# A target change in volume per atom among sulfur-doped crystals

Which of 9 sulfur-doped crystals has a change in volume per atom of 2.84 %, within 0.20 %? The change in volume per atom is calculated with PBEsol in VASP, one candidate at a time.

For each candidate, the distance to the site's neighbours comes from earlier calculations. They are listed below.

```
candidate	crystal structure	defect	mean distance to neighbours (Å)
TaNbP2	Cm	S-doped, cell of 24 atoms	2.512
Al2B3As5	R3m	S-doped, cell of 30 atoms	2.351
KBe2BO3F2	R32	S-doped, cell of 36 atoms	2.075
Re2C	P6_3/mmc	S-doped, cell of 24 atoms	2.263
Cs2AgSbBr6	Fm-3m	S-doped, cell of 30 atoms	2.431
Ti4CN3	Pm-3m	S-doped, cell of 32 atoms	2.294
AlGa2AsP2	P3m1	S-doped, cell of 24 atoms	2.459
Al5GaAs6	Pmm2	S-doped, cell of 24 atoms	2.450
HfTiCN	R3m	S-doped, cell of 28 atoms	2.408
```

Past calculations on sulfur-doped crystals point to a trend. A larger distance to the site's neighbours mostly comes with a smaller change in volume per atom. This guides the choice of candidates.

We start with S-doped TaNbP2. The calculation gives -0.35 %. The result is too low. The next pick is S-doped Al2B3As5, with a smaller distance to the site's neighbours of 2.351 Å. It returns 0.27 %. The result falls short. We turn to a crystal with a smaller distance to the site's neighbours: S-doped Re2C, at 2.263 Å. Its result is 2.71 %. It lies within the tolerance, so this is the crystal that was sought. The search took three runs.